Target: a density of 13.835 g/cm³ for HfW3Mo2N6 (P-3m1), within 0.040 g/cm³. The biaxial strain in the (0001) plane is varied, and each run is calculated with MACE-MPA-0 in MACE 0.3.16. Runs can be made at -2, -1, 0, +1 and +2 % and at no other settings.

The run at 0 % comes first and gives 13.458 g/cm³. Because stretching a crystal usually lowers its density, a value that is too low points to the next setting, -1 %. It gives 13.654 g/cm³. A linear estimate from the last two runs gives about -1.9 %. The closest setting available is -2 %, which yields 13.858 g/cm³. The result meets the target of 13.835 g/cm³ within tolerance, so the search stops here, after three runs.